The aim was to find the strain along [100] under uniaxial stress at which the density of Hf2Ni2Sn (P4/mbm) reached 11.776 g/cm³, within 0.005 g/cm³. This was done with PET-MAD-S 1.6 calculations in UPET. Only the settings 0, +0.75, +1.5 and +2.25 % were available for the runs.

Starting at 0 %, the first result was 11.837 g/cm³. Because stretching a crystal usually lowers its density, and the value obtained so far was too high, the appropriate next setting was +0.75 %. It gave 11.806 g/cm³. A straight line through the last two runs reached the target at about +1.48 %. The nearest available setting was +1.5 %, which gave 11.775 g/cm³. That value was close enough to 11.776 g/cm³, and no further runs were made. In total the search took three runs.